### The Debye temperature of Si (diamond) as a function of share of Si replaced by Ge, and where it hits the target

Target: a Debye temperature of 401 K for Si (diamond), with a tolerance of 6 K. The setting to vary is the share of Si replaced by Ge, and the calculations use Tersoff in LAMMPS. The settings available for the runs are 0, 12.5, 62.5, 87.5 and 100 %, and no others.

First setting: 12.5 %. Result: 533 K.

That is too high. One run does not show which way to go, so a second run follows at 87.5 %. It gives 397 K.

The result matches the target within the tolerance, so we stop here.